The task is to determine the pressure that brings the lattice parameter a of ZrIr2MoSi2 (Pmc2_1) to 3.8474 Å ± 0.0020 Å, by calculations with r2SCAN in VASP. The accessible settings are limited to 0, 2, 4 and 8 GPa.

Starting at 0 GPa, the calculation returns 3.8541 Å.
The value so far is too high. Since pressure usually shortens the lattice parameters, the next setting is 4 GPa. It gives 3.8315 Å.
The last two runs, joined by a straight line, meet the target near 1.2 GPa. Of the available settings, 2 GPa is closest. It gives 3.8422 Å.
The results for 0 GPa and 2 GPa, two neighbouring settings, enclose the target of 3.8474 Å, yet neither is within the tolerance. No setting is found. The best available is 2 GPa, with 3.8422 Å. Linear interpolation between the two suggests about 1.1 GPa.

For reference, the runs are tabulated below in the sequence in which they were carried out.

```
pressure (GPa)   a (Å)
0               3.8541
4               3.8315
2               3.8422
```